## Selection by transverse speed of sound from crystals that contain gallium

Which of 9 crystals that contain gallium has a transverse speed of sound of 3.07 km/s, within 0.09 km/s? Transverse speed of sound is calculated for one candidate at a time with PBEsol in VASP 6.6.1. Earlier calculations give the following mean nearest-neighbour distance for each candidate.

```
candidate   structure  mean nearest-neighbour distance (Å)
Mg4GaCuO6        P2/m                                 2.00
Al2GaInSb4       P3m1                                 2.69
GaB3P4          P-43m                                 2.04
Al2GaF9         P-3m1                                 1.81
BaGaSiH          P3m1                                 2.12
ZnGa2Te4          I-4                                 2.64
YScGa2N4         R-3m                                 2.21
GaCuS2         P4/mmm                                 2.45
GaCu2BS4        I-42m                                 2.07
```

Among crystals that contain gallium, a larger mean nearest-neighbour distance has mostly gone with a lower transverse speed of sound in earlier results, and the search uses this. For YScGa2N4, the first candidate, the calculation gives 3.44 km/s. Above target. A candidate with a larger mean nearest-neighbour distance is taken: GaCuS2, mean nearest-neighbour distance = 2.45 Å, giving 3.02 km/s. This crystal is the one that was looked for.